Target: an effective electron mass of 0.604 mₑ, tolerance 0.010 mₑ, among 9 crystals that contain silicon. The calculations use r2SCAN in the unnamed plane-wave code and treat one candidate at a time. The table lists the minimum direct gap of every candidate, taken from earlier calculations.

```
candidate	structure	minimum direct gap (eV)
Zn2SiGeAs4	I-4	1.084
SiC11	Cm	2.838
SiO2	P6_322	6.219
HfSi7C8	Pm	2.274
TiSiGeSnO8	Imm2	2.421
Si13Sn	R3	1.629
Si3Ge3N8	Pm	3.940
Si4PbC5	I-4m2	1.188
ScInSi2O7	C2	4.313
```

The choice follows a trend seen in earlier results for crystals that contain silicon. Those with a larger minimum direct gap mostly have a larger effective electron mass.

We start with Zn2SiGeAs4. Its effective electron mass comes out as 0.177 mₑ. The result stays under the target. The next candidate, SiC11, has a larger minimum direct gap (2.838 eV) and gives 0.612 mₑ. That is within the tolerance, so this crystal is the one sought. The search stops here.